I looked for the biaxial strain in its plane that brings the ionisation energy of GaSe (single layer) to 5.951 eV, within 0.008 eV, using r2SCAN in VASP 6.6.1. We can only run at -1.2, 0, +1.2 and +2.4 %, which means the closest match among those is the best we can report.

The first setting tried is -1.2 %, which gives 6.104 eV.

That first value was too high, and because it came from the setting at the edge of the range, there's just one direction left to try. +1.2 % came next and gave 5.990 eV.

A straight line through the last two runs hits the target at about +2.0 %. The nearest setting available is +2.4 %, which gives 5.949 eV.

That sits within the tolerance of the target, so no further runs are needed. Total: three runs.